For WMo3Te4Se4 (P-6m2), we look for the biaxial strain in the (0001) plane at which the volume per atom equals 23.6 Å³ to within 0.1 Å³. Each run uses rev-vdW-DF2 in VASP. Calculations can be done at -1, 0, +1 and +2 % only, which sets the resolution of the answer.

A first run at +1 % yields 23.2 Å³. Setting +2 % is tried next and gives 23.5 Å³. The choice follows from the last result being too low, since stretching a crystal usually gives it more volume. The result is close enough to 23.6 Å³, and no further runs are needed.